The aim is to find the pressure at which the mean nearest-neighbour distance of ZrTiGe2 (Pmmn) reaches 2.63 Å, to within 0.01 Å. This is answered with PET-OMat-S calculations in UPET. The available runs are restricted to 0, 3, 6 and 9 GPa.

Run one is made at 6 GPa and gives 2.65 Å. It is known that pressure usually brings the atoms closer together. With the present value too high, the search therefore moves to 9 GPa, which returns 2.63 Å. This is within tolerance of the target, so the search ends here.